Which of the crystals that contain nitrogen has the wanted Fermi velocity?

I searched 11 crystals that contain nitrogen for one with a Fermi velocity of 6.19 ×10⁵ m/s, allowing 0.10 ×10⁵ m/s either way. The Fermi velocity of each candidate came from a separate WC calculation in Quantum ESPRESSO. Previous calculations provide the mean nearest-neighbour distance of all candidates, as follows:

\begin{tabular}{lr}
\hline
candidate & mean nearest-neighbour distance (Å) \\
\hline
VN (rock salt) & 2.041 \\
FeN (zinc blende) & 1.811 \\
WN (wurtzite) & 1.994 \\
TaVCN (P-6m2) & 2.060 \\
ZrWN (P3m1) & 2.160 \\
ZrN (rock salt) & 2.280 \\
B2SbN (P-4m2) & 1.866 \\
TiN (zinc blende) & 1.974 \\
RuMoN2 (R-3m) & 2.132 \\
TiAlN2 (P-4m2) & 1.933 \\
WN (WC type) & 2.190 \\
\hline
\end{tabular}

Earlier results for crystals that contain nitrogen show that those with a larger mean nearest-neighbour distance mostly have a higher Fermi velocity. That gives a sensible way to choose which candidate to try. Starting with RuMoN2, the calculated Fermi velocity is 4.66 ×10⁵ m/s. That is too low, so the next candidate should have a larger mean nearest-neighbour distance: ZrN, with a mean nearest-neighbour distance of 2.280 Å. It gives 10.22 ×10⁵ m/s. Drawing a straight line through the last two points, the target should lie near a mean nearest-neighbour distance of 2.173 Å. The closest remaining candidate is ZrWN at 2.160 Å, which gives 6.23 ×10⁵ m/s. This crystal is the answer, since its result is within the tolerance of the target.